Our goal is to find, among 8 crystals that contain titanium, a crystal with a refractive index of 2.189, to within 0.040. The refractive index is calculated with AM05 in VASP 6.6.1, one candidate at a time. One thing to keep in mind is that the structures were relaxed with r2SCAN before these calculations were done.

Earlier calculations give us the band gap of every candidate, as listed here:

| candidate | structure | band gap (eV) |
|---|---|---|
| TiZn2SnO6 | R3 | 2.656 |
| TiSiO4 | F-43m | 4.053 |
| Ti2N2O | Cmc2_1 | 2.078 |
| TiSi2GeO8 | C2 | 4.418 |
| Zr3TiN4O2 | Amm2 | 1.093 |
| SrCaTi2O6 | I-42m | 2.133 |
| MgTiZnSnO6 | R3 | 2.811 |
| TiGeN2O | Cc | 2.570 |

Earlier results give a useful rule for crystals that contain titanium: where the band gap is larger, the refractive index is mostly lower. We let this guide the choice.

First up is Ti2N2O, with a refractive index of 2.460. Too high. TiZn2SnO6, whose band gap is 2.656 eV, is larger in band gap and gives 2.305. If we draw a straight line through the last two points, the target sits near a band gap of 3.089 eV. The nearest remaining candidate is MgTiZnSnO6, at 2.811 eV, which gives 2.186. This result is close enough to 2.189, which makes it the crystal we were after.